A target density sought across crystals of space group Cmc2_1

This record addresses the following question: which of 14 crystals of space group Cmc2_1 has a density of 4.4 g/cm³, within 0.2 g/cm³? The density is calculated for one candidate at a time with MACE-MPA-0 in MACE.

The mean atomic mass, known for all candidates, is given in the table below.

| candidate | mean atomic mass (u) |
|---|---|
| Mg3Ti2O7 | 23.39 |
| WP2 | 81.93 |
| BaCa2P2 | 55.89 |
| MgHg2O3 | 78.91 |
| Zn2CdO3 | 48.53 |
| LaTaO4 | 63.98 |
| Mg3Hf2O7 | 45.16 |
| RbKTe3 | 101.47 |
| Ba2MgAs2 | 89.76 |
| Al4CO4 | 20.44 |
| K3SbS4 | 45.91 |
| Ti2N2O | 27.95 |
| Si3SnC2 | 37.83 |
| ZrSiO4 | 30.55 |

For crystals of space group Cmc2_1, earlier results indicate that mean atomic mass and density mostly rise together. Candidates with a higher mean atomic mass are therefore expected to have a higher density. The first calculation, for Ti2N2O, yields 2.8 g/cm³. Since the result is below target, Mg3Hf2O7 is chosen for its higher mean atomic mass of 45.16 u. It gives 6.4 g/cm³. A linear estimate from the last two results places the target near a mean atomic mass of 35.60 u. The closest remaining candidate is Si3SnC2, at 37.83 u, which yields 4.3 g/cm³. The result is close enough to 4.4 g/cm³, so this is the crystal that was looked for. The search took three runs.